**The biaxial strain in the (100) plane at which VWC2 (Pmm2) reaches a given mean nearest-neighbour distance**

The runs below search for the biaxial strain in the (100) plane that gives VWC2 (Pmm2) a mean nearest-neighbour distance of 2.1452 Å, allowing 0.0010 Å either way. They were done with r2SCAN in VASP. Within this data set, results can only be looked up at -2.25, -1.5, -0.75 and 0 %.

The first run, at 0 %, gives 2.1490 Å.

The value so far is too high. Since stretching a crystal usually moves its atoms apart, the next run uses -0.75 %, which gives 2.1419 Å.

Between the neighbouring settings -0.75 % and 0 %, the result passes through the target of 2.1452 Å. Neither of the two results is within the tolerance, however, so no setting is accepted. The closest result comes from -0.75 % and is 2.1419 Å. A linear estimate places the target at about -0.40 %.